### Films that contain zinc: a search on ionisation energy

This page tracks a search among 11 films that contain zinc. The goal is an ionisation energy of 6.04 eV, give or take 0.05 eV. Candidates are calculated one by one with LDA in CP2K. We did not relax the structures again here. They had already been relaxed with r2SCAN.

The band gap of every candidate is already known from earlier calculations. Here they are.

| candidate | crystal structure | film | band gap (eV) |
|---|---|---|---|
| ZnTe(10-10) | P6_3mc | 7.4 Å | 1.46 |
| MgZn2Se3(11-20) | P3m1 | 8.1 Å | 2.01 |
| ZnSnO3(0001) | R-3 | 4.7 Å | 2.46 |
| Zn2CdSe3(11-20) | P3m1 | 6.1 Å | 1.67 |
| ZnS(110) | zinc blende | 5.7 Å | 2.37 |
| MnZnS2(11-20) | P3m1 | 3.8 Å | 1.02 |
| Na4ZnCdS4(001) | I222 | 10.9 Å | 1.92 |
| CaZn2Sb2(10-11) | P-3m1 | 10.2 Å | 0.33 |
| Zn2CdS3(110) | Cmc2_1 | 17.5 Å | 1.76 |
| MgZn2Te3(11-20) | P3m1 | 6.5 Å | 1.81 |
| Zn2Cd2HgS5(11-20) | R3m | 8.0 Å | 1.57 |

For films that contain zinc, earlier results link band gap and ionisation energy. A larger band gap usually means a higher ionisation energy. The choice follows that link. First up is ZnTe(10-10), with an ionisation energy of 5.35 eV. This is too low. So we pick a crystal with a larger band gap: MgZn2Se3(11-20), at 2.01 eV. It gives 5.91 eV. Below target. The next choice is ZnS(110), with a larger band gap of 2.37 eV. Its result is 6.06 eV. This is the crystal the search was after. It took three runs to find it.